Which thickness of a film with (100) faces gives Nb2C (Pnma) a density of states near the Fermi level of 0.68 states/eV per atom, within 0.02 states/eV per atom? Calculations with PBEsol, carried out in CP2K 2026.2, settle this. The accessible settings are limited to 5.4, 10.9, 16.3 and 21.7 Å.

Starting at 21.7 Å, the calculation returns 0.50 states/eV per atom. The opening run, at an outermost setting, returned a value below the target. All remaining candidates lie on one side of it. The search continues with 16.3 Å, which gives 0.54 states/eV per atom. The right direction is now known, but more is needed. The next run at 5.4 Å gives 0.94 states/eV per atom. With the target between the values at 5.4 Å and 16.3 Å, the search moves to 10.9 Å. This run gives 0.69 states/eV per atom. This meets the target of 0.68 states/eV per atom within the tolerance. Four runs were needed in total.